The aim is to find, among 12 crystals of space group P4/nmm, one with a maximum zone-centre phonon frequency without LO shift of 159.02 cm⁻¹ to within 30.00 cm⁻¹. Candidates are calculated one after another using PET-MAD-S 1.6 in UPET. Each candidate's bulk modulus, from earlier calculations, appears in the table below.

| candidate | bulk modulus (GPa) |
|---|---|
| CsZnBi | 15 |
| HfSiSe | 84 |
| WSe3 | 30 |
| SrSiN2 | 148 |
| CaCdPF | 62 |
| WO3 | 147 |
| WS3 | 44 |
| ZrPdPb2 | 71 |
| LiBe2Ge2 | 71 |
| CaIF | 34 |
| NaCdSi | 25 |
| WSiGe | 187 |

Guided by earlier results for crystals of space group P4/nmm, in which a higher bulk modulus mostly came with a higher maximum zone-centre phonon frequency without LO shift, the search picks its candidates accordingly.

Calculation begins with CaIF, which gives 341.39 cm⁻¹.

Since the result exceeds the target, the next candidate is CsZnBi, with a lower bulk modulus of 15 GPa. Its result is 149.94 cm⁻¹.

The result matches the target of 159.02 cm⁻¹ within the tolerance, so this is the crystal that was looked for.